Crystals that contain carbon: screening by refractive index

Which of 11 crystals that contain carbon has a refractive index of 1.9, within 0.1? To answer this, the refractive index is computed for each candidate in turn, with PBE in VASP. For each candidate, the minimum direct gap has been determined in earlier calculations:

```
candidate  structure  minimum direct gap (eV)
LiBC        P6_3/mmc                    1.358
Si5GeSnC5         R3                    2.187
LiC             Immm                    3.558
SiSn3C4        P-43m                    1.672
SiC2            P3m1                    2.890
SiSnC2         P-4m2                    2.019
NaCNO            R3m                    4.594
Rb2PdC2        P-3m1                    1.527
SnCO4             Cc                    1.859
NaLi3C2O6       C2/m                    3.989
BaMgC2O6        R-3m                    4.155
```

Previous results for crystals that contain carbon show minimum direct gap and refractive index varying in opposite directions in most cases, those with a larger minimum direct gap having a lower refractive index. This was used to direct the search. The first candidate is Si5GeSnC5, with a calculated refractive index of 3.1. This result is too high, so a crystal with a larger minimum direct gap is taken next: BaMgC2O6, with 4.155 eV. It gives 1.7. A linear estimate based on the two most recent results suggests a minimum direct gap near 3.874 eV. Calculated next is NaLi3C2O6, the nearest remaining at 3.989 eV, giving 1.5. The result for NaLi3C2O6 moved away from the target, contrary to the rule of thumb, so the minimum direct gap does not alone determine the outcome. The search continues. To raise the result, a candidate with a smaller minimum direct gap is selected: LiC (3.558 eV), giving 1.8. As the result lies within the tolerance, the search ended with this crystal.